The aim was to find the biaxial strain in the (001) plane at which the in-plane stress of SnF4 (I4/mmm) reached -6.02 GPa, within 0.50 GPa. This was determined by calculations with r2SCAN+D3(BJ) in VASP. Runs were possible only at the following settings: -1.6, -0.8, +0.8 and +1.6 %.

At +0.8 %, the initial calculation yielded 2.46 GPa.

The current value was too high, and because more stretching needs more tensile stress, the search turned to the side this implied. At -0.8 % the result was -2.72 GPa.

The last two results, joined by a straight line, pointed to roughly -1.82 %. Since -1.6 % was the nearest available setting, the run was made there, giving -5.74 GPa.

The value was within the tolerance, so the search concluded after three runs.